# Tuning the lattice parameter c of TaNbS5 (Imma) through the pressure

Using VASP at the PBE level, I search for the pressure that brings the lattice parameter c of TaNbS5 (Imma) to 15.166 Å, with a tolerance of 0.010 Å. Only the settings 0, 0.5, 1, 1.5 and 2 GPa could be computed, so the answer has to be chosen from among them.

My first run, at 2 GPa, gives 14.963 Å. At this point my result was too low. It is known that pressure usually shortens the lattice parameters, so the next setting I chose was 1.5 GPa, and it yielded 15.012 Å.

A linear estimate from the last two points gives about −0.07 GPa. I therefore run at 0 GPa, the nearest available setting, and get 15.169 Å. This is close enough to 15.166 Å to meet the tolerance, and I stopped there.

The table below lists all runs described above, in the order in which I performed them.

| pressure (GPa) | c (Å) |
|---|---|
| 2 | 14.963 |
| 1.5 | 15.012 |
| 0 | 15.169 |